At what biaxial strain in the (001) plane does Cs2ZrI6 (Fm-3m) have a density of 4.856 g/cm³, within 0.008 g/cm³? PET-OMAD-S runs in UPET are used to find out. The available settings are -1.6, -0.8, 0, +0.8 and +1.6 %, and nothing in between can be run.

Starting at 0 % yields 4.882 g/cm³.
Because stretching a crystal usually lowers its density, a value that is too high calls for a move toward +1.6 %. There the result is 4.801 g/cm³.
By a linear estimate, the target lies near +0.51 %. The next run uses the nearest setting, +0.8 %, and returns 4.842 g/cm³.
No setting hits the target. 0 % and +0.8 % are neighbours, and 4.856 g/cm³ lies between their results, but neither result is within the tolerance. Closest is +0.8 %, with 4.842 g/cm³. A straight line between the two reaches 4.856 g/cm³ at about +0.52 %.

Listed here in chronological order are all the runs just described.

```
strain (%)	density (g/cm³)
0	4.882
1.6	4.801
0.8	4.842
```